## In search of the right share of Zr replaced by Hf: the volume per atom of Zr3Ti5N4 (Amm2)

Using PET-OMat-S in UPET 0.3.1, I looked for the share of Zr replaced by Hf at which the volume per atom of Zr3Ti5N4 (Amm2) equals 13.81 Å³ to within 0.02 Å³. Only the following settings could be computed: 0, 33.3, 66.7 and 100 %.

My first run, at 66.7 %, gives 13.69 Å³.
That is too low, and one run does not tell me which way to go, so I tried 100 % next. It gives 13.61 Å³.
That step went the wrong way, so I tried 33.3 %, on the other side. It gives 13.78 Å³.
Right direction, not far enough. The next run, at 0 %, gives 13.86 Å³.
In the end no setting did the job. 0 % and 33.3 % are neighbours in the range, and the target of 13.81 Å³ lies between their results, but neither lands within the tolerance. The closer of the two is 33.3 %, with 13.78 Å³. A straight line between them would reach the target at about 21 %.

Laid out in one place, and in the order in which they were made, the runs look like this.

```
share replaced (%)  volume per atom (Å³)
66.7                               13.69
100                                13.61
33.3                               13.78
0                                  13.86
```